### Finding a target density among crystals that contain chlorine

I tried to identify which of 8 crystals that contain chlorine has a density matching 4.71 g/cm³ within 0.07 g/cm³. For this I ran optB88-vdW calculations in CP2K, one candidate at a time. The table below lists the mean atomic mass of each candidate, which was already known.

\begin{tabular}{lr}
\hline
candidate & mean atomic mass (u) \\
\hline
LiAgCl2 (R3m) & 46 \\
Ca2PCl (R-3m) & 37 \\
Cs2LiBiCl6 (Fm-3m) & 69 \\
ZrCl4 (P2/c) & 47 \\
Cs2NaYCl6 (Fm-3m) & 59 \\
ZrCl (R-3m) & 63 \\
InCuBrCl (Amm2) & 73 \\
Cs2PtCl6 (Fm-3m) & 75 \\
\hline
\end{tabular}

For crystals that contain chlorine, earlier results suggest that the density is mostly higher when the mean atomic mass is higher. I used this rule to pick candidates. The first candidate I calculated was InCuBrCl, and its density came out as 5.19 g/cm³. The value was too high. I therefore picked ZrCl, with a lower mean atomic mass of 63 u, and got 4.67 g/cm³. So this is the crystal I was searching for, and I stopped at this point.